**Finding the biaxial strain in the (001) plane at which Al4Co2PtRu (Cmmm) reaches a given mean nearest-neighbour distance**

In this exercise, the biaxial strain in the (001) plane is varied until the mean nearest-neighbour distance of Al4Co2PtRu (Cmmm) equals 2.479 Å within 0.001 Å. The values are calculated with LDA using SIESTA. Calculations are available only at the following settings: -1.5, -1, -0.5 and 0 %.

Starting at −0.5 %, we obtain 2.485 Å. Because stretching a crystal usually moves its atoms apart, a result that is too high tells us on which side of the current setting to look. The next run uses −1 % and yields 2.482 Å. A straight line through the last two runs reaches the target at about −1.50 %. The nearest available setting is −1.5 %, which gives 2.479 Å. This agrees with the target within the tolerance, and the search concludes.